Setting the lattice parameter a of Zr5CuPb3 (P6_3/mcm) through control of pressure

At which pressure the lattice parameter a of Zr5CuPb3 (P6_3/mcm) reaches 8.7629 Å, within 0.0030 Å, is determined below by a series of PBE calculations in the unnamed code. The available runs are restricted to the settings 0, 0.5, 1 and 2 GPa.

At 0 GPa, the first run yields 8.7842 Å.

It is known that pressure usually shortens the lattice parameters. With the present value too high, the appropriate next setting is 1 GPa, and it gives 8.7576 Å.

Because the target falls between the results for 0 GPa and 1 GPa, the calculation is repeated at 0.5 GPa, between them, giving 8.7708 Å.

Neither 0.5 GPa nor 1 GPa, which are neighbours among the available settings, gives a result within the tolerance, although the target of 8.7629 Å lies between them. The nearest is 1 GPa with 8.7576 Å. Interpolating linearly, the target would be reached at about 0.80 GPa.

For reference, the complete sequence of runs is tabulated below.

```
pressure (GPa)   a (Å)
0               8.7842
1               8.7576
0.5             8.7708
```